Target: a volume per atom of 10.62 Å³ (within 0.01 Å³) for Si3N4 (P31c). The strain along [11-20] under uniaxial stress is varied and each setting is calculated with PET-OMat-S in UPET. The answer is limited to the computed settings, which are -2.4, -1.6, -0.8 and 0 %.

The search begins at 0 % with a result of 10.67 Å³.

The last result is too high. As stretching a crystal usually gives it more volume, the next candidate is -0.8 %, whose run gives 10.63 Å³. This value is close enough to 10.62 Å³, so no further runs are needed. Total: two runs.